Our aim is to tune the biaxial strain in the (10-10) plane until the volume per atom of GaSb (wurtzite) equals 28.53 Å³ within 0.06 Å³, with every step computed using PBEsol in VASP 6.6.1. In answering it, we can draw only on calculations at -3, -2, -1 and 0 %, the settings at which runs are possible.

Starting at -1 %, we obtain 28.13 Å³. The result up to this point is too low. It is known that stretching a crystal usually gives it more volume, so the setting has to be shifted accordingly, and with 0 % the calculation gives 28.51 Å³. This meets the target of 28.53 Å³ within the tolerance, and so the search is finished.